Objective: find the strain along [010] under uniaxial stress at which the minimum direct gap of CsCdI2Br (Pmmm) reaches 2.20 eV within 0.01 eV. Each run is an HSE06@PBE calculation in GPAW. Structural relaxation was performed separately, with PBEsol. Runs are available only at the following settings: -1.2, 0, +1.2 and +2.4 %.

Starting at −1.2 %, the result is 2.29 eV.

Run 1 was made at an extreme setting, and its result was too high. The search therefore continues on one side only, with 0 %. Result: 2.26 eV.

A straight line through the two most recent results crosses the target at approximately +2.4 %. Calculated at +2.4 %: 2.20 eV.

The result agrees with the target of 2.20 eV within the tolerance. The search is complete after three runs.

All runs described above are listed below in order of execution.

```
strain (%),minimum direct gap (eV)
-1.2,2.29
0,2.26
2.4,2.20
```